## Search among crystals of space group P6_3/mcm that contain silicon for a target formation energy

Among 9 crystals of space group P6_3/mcm that contain silicon, a crystal with a formation energy of -0.755 eV/atom, within 0.020 eV/atom, is sought. Calculations with PET-OMat-S in UPET 0.3.1 are carried out for one candidate after another. The mean nearest-neighbour distance of each candidate, known from earlier calculations, is listed in the following table.

| candidate | mean nearest-neighbour distance (Å) |
|---|---|
| Ru5Si3 | 2.42 |
| Mo5Si3 | 2.52 |
| Zr3W2Si3 | 2.68 |
| Sc5Si3 | 2.75 |
| Mn5Si3 | 2.35 |
| Ta5Si3 | 2.61 |
| Fe5Si3 | 2.32 |
| Zr5Si3 | 2.75 |
| V5Si3 | 2.45 |

Earlier results for crystals of space group P6_3/mcm that contain silicon show that those with a larger mean nearest-neighbour distance mostly have a lower formation energy. This was used to guide the choice of candidates.

The search begins with Mo5Si3, which gives -0.284 eV/atom. The last value lies above the target. Moving to a larger mean nearest-neighbour distance, Sc5Si3 (2.75 Å) is calculated, and -0.767 eV/atom is obtained. The target -0.755 eV/atom is thereby met, so this crystal was taken as the one looked for.